For Bi2TeS2 (R-3m), we searched for the strain along [100] under uniaxial stress at which the volume per atom equals 29.20 Å³ to within 0.01 Å³, using rev-vdW-DF2 as implemented in CP2K. Only the settings -1.5, -0.75, 0, +0.75 and +1.5 % are accessible in these calculations.

The search begins at 0 %, with a result of 29.33 Å³. Our value is too high. We know that stretching a crystal usually gives it more volume, so the next setting to try is −0.75 %, and it yields 29.25 Å³.

Fitting a straight line to the last two points gives an estimate of about −1.22 %. The next run is at the nearest available setting, −1.5 %, and gives 29.20 Å³. This value is close enough to the target of 29.20 Å³, and no further runs are needed.